Searching copper-doped crystals that contain iron for a given substitution energy

Question: which of 10 copper-doped crystals that contain iron has a substitution energy of 0.76 eV, within 0.04 eV? The substitution energy is calculated with MACE-MPA-0 in MACE, one candidate at a time.

From earlier calculations, the candidates have the following distances to the site's neighbours:

| candidate | crystal structure | defect | mean distance to neighbours (Å) |
|---|---|---|---|
| FeNiPt2 | P4/mmm | Cu-doped, cell of 32 atoms | 2.7044 |
| Fe6NiPt | Fm-3m | Cu-doped, cell of 32 atoms | 2.6154 |
| HfFe2 | cubic Laves | Cu-doped, cell of 24 atoms | 2.4987 |
| Fe3Co2Ni | P4/mmm | Cu-doped, cell of 24 atoms | 2.5108 |
| FeNi | Cmmm | Cu-doped, cell of 36 atoms | 2.5325 |
| LiFeP | P4/nmm | Cu-doped, cell of 24 atoms | 2.3247 |
| Li3FeN2 | Ibam | Cu-doped, cell of 24 atoms | 2.2961 |
| FeIr4 | I4/m | Cu-doped, cell of 30 atoms | 2.7176 |
| Fe | fcc | Cu-doped, cell of 27 atoms | 2.5248 |
| MnFeNi5Pt | Immm | Cu-doped, cell of 32 atoms | 2.5285 |

Earlier results for copper-doped crystals that contain iron show that those with a larger distance to the site's neighbours mostly have a lower substitution energy. This guides the choice.

First candidate: Cu-doped FeNi, with 0.14 eV. The value falls short of the target, so the choice moves to a smaller distance to the site's neighbours. Cu-doped LiFeP (2.3247 Å) gives 1.10 eV. Since the value is too high, the next candidate has a larger distance to the site's neighbours: Cu-doped HfFe2, with 2.4987 Å. Result: 0.77 eV. This crystal meets the target 0.76 eV, and the search ends.